We look for a longitudinal speed of sound of 4.887 km/s, within 0.100 km/s, among 12 crystals that contain silicon. The candidates are calculated one after the other with MACE-MPA-0, run in MACE 0.3.16.

For every candidate, the volume per atom is already known from earlier calculations. Here they are.

| candidate | structure | volume per atom (Å³) |
|---|---|---|
| NiSiBi2O6 | R3 | 11.60 |
| Mg4SiGe3N8 | P1 | 12.56 |
| Ni4SiSn3 | Pm | 15.74 |
| HfTi3Ni4Si4 | P-43m | 14.83 |
| Ni2Ru2Si3Ge | Pm | 13.36 |
| Ru2SiGe | P4/mmm | 13.21 |
| V2SiSnO8 | Imm2 | 10.31 |
| NiWSi2 | P4/mmm | 12.75 |
| CoPt3Si8 | Pmmm | 15.55 |
| Mo6SiAs | Pm-3 | 15.12 |
| Si2Ge2SnPb | Cm | 26.64 |
| HfSi3Ge2N8 | Pm | 12.16 |

Earlier results for crystals that contain silicon show that those with a larger volume per atom mostly have a lower longitudinal speed of sound. We use this to guide the choice. The first candidate is Ru2SiGe, which gives 6.611 km/s. The value is above the target. We therefore choose CoPt3Si8, which has a larger volume per atom of 15.55 Å³, and obtain 4.933 km/s. We are now within the tolerance, so this is the crystal the search was meant to find.